The phonon-limited resistivity at 300 K was to come to 21 μΩ cm, within 1 μΩ cm, for one of 12 crystals of space group P-3m1. The candidates were calculated singly with PBEsol in the unnamed code. Each candidate's Drude plasma energy, known from previous calculations, is shown in the table below.

<table>
<tr><th>candidate</th><th>Drude plasma energy (eV)</th></tr>
<tr><td>In3Pt2</td><td>5.234</td></tr>
<tr><td>Y3Mg2Sn</td><td>2.489</td></tr>
<tr><td>Ta2W</td><td>7.241</td></tr>
<tr><td>CaAl2Ga2</td><td>5.082</td></tr>
<tr><td>NiAgSn2</td><td>6.442</td></tr>
<tr><td>Ga3Pt2</td><td>5.182</td></tr>
<tr><td>NiAuSn2</td><td>6.374</td></tr>
<tr><td>Al3Pt2</td><td>5.434</td></tr>
<tr><td>Zr2TiC3</td><td>3.294</td></tr>
<tr><td>CuAgSn2</td><td>7.474</td></tr>
<tr><td>ZrHf2CN2</td><td>7.313</td></tr>
<tr><td>CaSi2Ge2</td><td>4.554</td></tr>
</table>

For crystals of space group P-3m1, a higher Drude plasma energy had mostly gone with a lower phonon-limited resistivity at 300 K in earlier results, and this was used to decide which candidate to try. The calculation for NiAuSn2, taken first, gave 11 μΩ cm. Too low, so the search moved to a lower Drude plasma energy, choosing Ga3Pt2 at 5.182 eV. It gave 16 μΩ cm. A linear estimate from the last two results pointed to a Drude plasma energy of about 3.990 eV. The nearest remaining candidate was CaSi2Ge2 (4.554 eV), which gave 20 μΩ cm. Its result matched 21 μΩ cm within the tolerance, which made it the crystal looked for.